At which share of Ni replaced by Fe does NiSb (NiAs type) attain a lattice parameter c of 5.144 Å, within a tolerance of 0.002 Å? Calculations with SevenNet-0 in SevenNet are used to answer this. Calculations are available only at the following settings: 0, 6.25, 12.5 and 25 %.

An initial calculation at 25 % yields 5.171 Å. At the extreme setting used first, the computed value is too high. The remaining settings lie on a single side, and 6.25 % is taken next. It gives 5.137 Å. From the last two points, a linear estimate puts the target at roughly 10.1 %. Using 12.5 %, the nearest available setting, the calculation gives 5.144 Å. This value agrees with the target of 5.144 Å within the tolerance, so no further run is required.